Search over pressure for a target lattice parameter a of SiGe (Pmma)

Runs with Tersoff in LAMMPS were carried out on SiGe (Pmma) to find the pressure that gives a lattice parameter a of 3.85 Å, within 0.01 Å. The choice of setting is confined to 0, 1.5, 3 and 6 GPa, as runs cannot be performed anywhere else.

A first run was made at 0 GPa, giving 3.93 Å. Because pressure usually shortens the lattice parameters, a value that is too high indicates on which side the next setting should lie. The run is therefore made with 3 GPa. It gives 3.89 Å.

A linear estimate from the last two runs places the target near 6.0 GPa. The closest available setting is 6 GPa, where 3.85 Å was obtained. The tolerance is met, so the search is ended here.